## Identification among crystals of space group P4/mmm of a crystal with a given shear modulus

Which of 9 crystals of space group P4/mmm has a shear modulus of 59.6 GPa, to within 4.0 GPa? Candidates are calculated one after another with MACE-MPA-0 in MACE.

For each candidate, the volume per atom is available from earlier work and appears in the table below.

<table>
<tr><th>candidate</th><th>volume per atom (Å³)</th></tr>
<tr><td>HfTiC2</td><td>11.57</td></tr>
<tr><td>TiCu</td><td>14.43</td></tr>
<tr><td>TiCo2Ni</td><td>11.76</td></tr>
<tr><td>Mn2Si5</td><td>13.60</td></tr>
<tr><td>TiTaW2</td><td>16.58</td></tr>
<tr><td>Sr3Ti2RuO9</td><td>12.38</td></tr>
<tr><td>Cs2IBr</td><td>46.36</td></tr>
<tr><td>NaYBiI</td><td>32.92</td></tr>
<tr><td>V6PdPt</td><td>13.82</td></tr>
</table>

Earlier results for crystals of space group P4/mmm show that those with a larger volume per atom mostly have a lower shear modulus. This trend guides the choice of the next candidate. Calculated first, TiCu gives a shear modulus of 33.4 GPa. Too low. The search turns to TiCo2Ni, whose volume per atom of 11.76 Å³ is smaller, and finds 114.8 GPa. Linear estimation from the two latest results points to a volume per atom near 13.57 Å³. The remaining candidate closest to this is Mn2Si5 (13.60 Å³), for which the result is 76.7 GPa. With the value too high, V6PdPt is chosen next for its larger volume per atom of 13.82 Å³. The calculation returns 59.4 GPa. This crystal therefore meets the target of 59.6 GPa within the tolerance and is the one sought.